**Germanium-doped crystals: picking a crystal by its maximum gap near the Fermi level**

Which of 12 germanium-doped crystals has a maximum gap near the Fermi level of 1.408 eV, within 0.100 eV? You calculate the maximum gap near the Fermi level for one candidate at a time with PBEsol in VASP 6.6.1.

Previous calculations supply the distance to the site's neighbours of all candidates, listed below.

```
candidate	crystal structure	defect	mean distance to neighbours (Å)
GaInO3	R32	Ge-doped, cell of 40 atoms	1.9613
C	diamond	Ge-doped, cell of 54 atoms	1.7692
SnSiO4	P-42_1m	Ge-doped, cell of 24 atoms	1.9213
ZnSnO3	R-3	Ge-doped, cell of 40 atoms	1.9363
Mg3BN3	P6_3/mmc	Ge-doped, cell of 42 atoms	1.8941
AlGa5As4P2	Pmm2	Ge-doped, cell of 24 atoms	2.4438
GaIn2P3	P3m1	Ge-doped, +0.5% biaxial strain in the (0001) plane, cell of 24 atoms	2.4000
AlGaIn2N4	I-4	Ge-doped, cell of 32 atoms	1.8943
ZnN2O6	Pa-3	Ge-doped, cell of 36 atoms	1.6925
LiNbO3	R-3	Ge-doped, cell of 40 atoms	1.9184
BaAl2Si2O8	P-3	Ge-doped, cell of 39 atoms	1.7451
Al5Sb2As2P	Cm	Ge-doped, cell of 30 atoms	2.4613
```

Past results for germanium-doped crystals guide the search. In these crystals a larger distance to the site's neighbours mostly means a smaller maximum gap near the Fermi level. For Ge-doped Al5Sb2As2P, the first candidate, you obtain 0.430 eV. That is too low, so the next candidate has a smaller distance to the site's neighbours: Ge-doped GaIn2P3, with 2.4000 Å. It gives 0.476 eV. Too low, so you choose Ge-doped GaInO3, whose distance to the site's neighbours is smaller at 1.9613 Å. The calculation gives 1.357 eV. That matches the target of 1.408 eV, and the search ends after three runs.